**Biaxial strain in the (100) plane needed to reach a target volume per atom for ReSnTe2S2 (Imm2)**

Goal: find the biaxial strain in the (100) plane at which ReSnTe2S2 (Imm2) has a volume per atom of 27.48 Å³ within 0.03 Å³, using PBEsol calculations in VASP. At settings other than -0.5, 0, +0.5 and +1 %, no runs can be done.

First run: 0 %, giving 27.25 Å³. The value so far is too low. Since stretching a crystal usually gives it more volume, the next run moves to +1 %, which gives 27.69 Å³. From the last two results, a straight line suggests roughly +0.52 %. The nearest choice is +0.5 %, which gives 27.48 Å³. The target of 27.48 Å³ is met within the tolerance, and the search is complete after three runs.